Which value of the share of Mg replaced by Cd gives SrMg2BiSb (P3m1) the wanted lattice parameter b

We sought the share of Mg replaced by Cd at which the lattice parameter b of SrMg2BiSb (P3m1) reaches 4.792 Å, within 0.002 Å. The lattice parameter b was calculated with r2SCAN in the unnamed code. Only 0, 25, 50, 75 and 100 % are available as settings for the runs.

We started at 25 %. This gives 4.773 Å. This is too low. To find the direction, we made a second run at 50 %, which gives 4.777 Å. The step was in the right direction but too short. A run at 75 % gives 4.791 Å. The search stops here, since the result matches 4.792 Å within the tolerance.